For Si5Sn2C (Cmm2), the pressure is varied until the change in volume per atom is within 0.100 % of −2.037 %. The runs use r2SCAN in VASP 6.6.1. Results can be obtained for 1, 2, 3 and 4 GPa, and for no setting in between or beyond.

The search begins at 3 GPa, which gives −3.057 %. Too low so far. To find out which way to go, a second run is made at 4 GPa, with the result −3.992 %.

The last two runs define a straight line that meets the target at about 1.9 GPa. Running at the nearest available setting, 2 GPa, gives −2.096 %. This is within the tolerance, and the search ends here.